The aim is to find the pressure at which Ba2Na2H3F3 (P-4m2) has a volume per atom of 14.058 Å³ within 0.100 Å³, using PET-OMat-S calculations in UPET 0.3.1. Runs are available only at 0, 3, 6 and 12 GPa.

The first run, at 0 GPa, gives 15.726 Å³.

The result so far is too high. Since pressure lowers the volume per atom, the next run uses 3 GPa, which gives 14.717 Å³.

A linear estimate from the last two runs puts the target near 5.0 GPa. The closest setting available is 6 GPa, and it yields 13.998 Å³.

The result matches the target of 14.058 Å³ within the tolerance, so the search stops after three runs.